# A target density among crystals of space group Pm that contain silicon

Using r2SCAN in VASP, we calculate the density of 10 crystals of space group Pm that contain silicon one at a time until one lies within 0.200 g/cm³ of 9.955 g/cm³.

Each candidate's mean atomic mass is already available. The table lists it.

```
candidate     mean atomic mass (u)
ZrHf3Si3Ge                   97.95
HfTiW2Si4                    88.30
Si3Sn2Pb3                   117.91
ZrHfTi2Si3Ge                 65.29
CoPdPt6Si8                   97.53
Co3PtSi2Ge2                  71.66
HfSiC2                       57.65
PdPt2RuSi4                   88.75
Ge2SiN4                      32.77
Si3CN4                       19.04
```

For crystals of space group Pm that contain silicon, earlier results link a higher mean atomic mass to a higher density in most cases. The choice of candidates follows this rule. The search begins with Co3PtSi2Ge2, which gives 9.127 g/cm³. This is too low, so the next candidate has a higher mean atomic mass: HfTiW2Si4, with 88.30 u. It gives 9.875 g/cm³. This crystal is the one that was looked for, and the search ends.